Screening crystals that contain aluminium by volume per atom

The task was to find, among 11 crystals that contain aluminium, one whose volume per atom was 17.2 Å³ within 0.7 Å³. Candidates were calculated one at a time with PET-OMat-S+D3(BJ) in UPET. The table gives the mean atomic mass of each candidate, known in advance.

```
candidate,mean atomic mass (u)
AlB2N3 (R3),15
Al2S3 (Cc),30
AlGa2InBi2As2 (Pm),106
Al8Se5S3 (Cm),44
LiAlTe2 (I-42d),72
Zn2Al2S5 (P-3m1),38
AlGaIn2As2P2 (Cmm2),67
ScAlN2 (R3m),25
Y2Al3N5 (R-3m),33
Al2Ga4Se3S3 (Cm),55
AlGa2In2P5 (Imm2),55
```

We relied on a trend seen earlier for crystals that contain aluminium, where those with a higher mean atomic mass mostly also had a larger volume per atom.

The search began with Al8Se5S3, at 23.4 Å³. Too high: the next choice was ScAlN2, whose mean atomic mass was lower at 25 u. The result was 12.4 Å³. Following a straight line through the last two points to a mean atomic mass of about 33 u, we chose Y2Al3N5 (33 u). The result was 10.6 Å³. Contrary to the rule of thumb, Y2Al3N5 took the result further from the target. The mean atomic mass alone did not decide the outcome, and we continued. Since the result was too low, we chose Zn2Al2S5, with a higher mean atomic mass of 38 u. It gave 17.1 Å³. That matched the target of 17.2 Å³, so the search stopped after four runs.